# A target formation energy among crystals that contain iodine

Among 14 crystals that contain iodine, the task is to identify a crystal whose formation energy equals -1.8844 eV/atom within 0.0700 eV/atom. Each candidate in turn is calculated with r2SCAN+rVV10 in the unnamed plane-wave code. Earlier calculations give the mean nearest-neighbour distance for each candidate, as shown in the following table.

| candidate | mean nearest-neighbour distance (Å) |
|---|---|
| NbI2O (C2) | 2.3370 |
| Cs2Pb2I3Cl3 (P-4m2) | 3.1648 |
| K2SnPbI6 (P4/mmm) | 3.3424 |
| HgPbI4 (R-3m) | 3.1314 |
| PtIClO8 (R3) | 1.6881 |
| PbI2 (P6_3mc) | 3.2358 |
| Ca3PbI8 (P-3m1) | 3.1422 |
| In2IN (P-6m2) | 2.5740 |
| LaPbPI2 (P-6m2) | 3.1005 |
| Al2IN (P-6m2) | 2.3986 |
| PbI2 (R-3m) | 3.2357 |
| Cd2AsI (P3m1) | 2.6665 |
| NiIClO8 (R3) | 1.6442 |
| BaI2 (R-3m) | 3.4545 |

Among crystals that contain iodine, earlier results show that those with a larger mean nearest-neighbour distance mostly have a lower formation energy. This trend guided the choice of candidates.

The first candidate is BaI2, and its formation energy comes out as -2.2694 eV/atom.

The value falls short of the target, and the search therefore moves to a smaller mean nearest-neighbour distance. For Ca3PbI8, with a mean nearest-neighbour distance of 3.1422 Å, the result is -1.8423 eV/atom.

This crystal therefore meets the target of -1.8844 eV/atom, and no further candidates need to be examined.